# Search over biaxial strain in the (0001) plane for a given volume per atom in SiC (P6_3mc)

For SiC (P6_3mc), the biaxial strain in the (0001) plane that gives a volume per atom of 10.075 Å³, within 0.020 Å³, is sought here with PBEsol in VASP 6.6.1. Calculations can be carried out only at the following settings: -2.4, -1.6, -0.8 and 0 %.

At -0.8 %, the first run gives 10.214 Å³. At this stage the value is too high. Given that stretching a crystal usually gives it more volume, -1.6 % is the setting to try next, and it gives 10.068 Å³. That result lies within the tolerance, so the search stops here after two runs. For exactly 10.075 Å³, interpolation between runs gives about -1.562 %.